In this protocol the electron affinity of 8 sheets that contain tellurium is calculated one crystal after the other with PBE+D3 in CP2K 2026.2 until one of them reaches 4.087 eV within 0.020 eV. As a preliminary step, the crystal structures had been relaxed with PBE+D3(BJ), and these structures were then used unchanged. The starting point is the band gap of the candidates, taken from earlier calculations and given in the following table.

```
candidate	form	band gap (eV)
InTe	turned 180°, Te over In	1.0
In2Sb2Te3Se3	2 layers	0.4
Ga2TeSe	4 layers	0.6
BiSb3Te6	2 layers	0.4
Bi2Sb4Te3Se6	2 layers	0.5
GaTe	3 layers	0.5
Bi4Te5Se	single layer	0.9
Bi2Te3	3 layers	0.5
```

Earlier results for sheets that contain tellurium show that those with a larger band gap mostly have a smaller electron affinity, and this guides the choice of the next candidate.

The search starts with In2Sb2Te3Se3, whose electron affinity is calculated to be 4.999 eV. Because the last result is too high, we move to InTe, whose band gap of 1.0 eV is larger. The calculation yields 4.089 eV. This lies within the tolerance around the target of 4.087 eV, so this crystal is the one sought, found after two runs.